**Screening crystals of space group I4/mmm by maximum zone-centre phonon frequency without LO shift**

The search covers 11 crystals of space group I4/mmm and looks for a maximum zone-centre phonon frequency without LO shift of 195 cm⁻¹ ± 10 cm⁻¹. Each candidate gets its own PBEsol calculation in VASP 6.6.1.

The table lists the mean nearest-neighbour distance of every candidate, taken from earlier calculations.

| candidate | mean nearest-neighbour distance (Å) |
|---|---|
| CsAuCl3 | 2.59 |
| Zr2Ag | 2.99 |
| Y3InN4 | 2.39 |
| LuNi2Si2 | 2.41 |
| V3Ni2 | 2.49 |
| Li2Sc | 2.86 |
| Li2GeN2 | 1.84 |
| Ca2Bi | 3.23 |
| Sc2AlInN4 | 2.14 |
| Ge3SeS2 | 2.65 |
| BaCu2Se2 | 2.65 |

Earlier results on crystals of space group I4/mmm guide the selection. Where the mean nearest-neighbour distance is larger, the maximum zone-centre phonon frequency without LO shift is mostly lower.

The first candidate is V3Ni2, with a maximum zone-centre phonon frequency without LO shift of 316 cm⁻¹.

The value is too high. Next comes Ge3SeS2, with a larger mean nearest-neighbour distance of 2.65 Å, and it gives 195 cm⁻¹.

This crystal is the one the search looks for, and the search ends after two runs.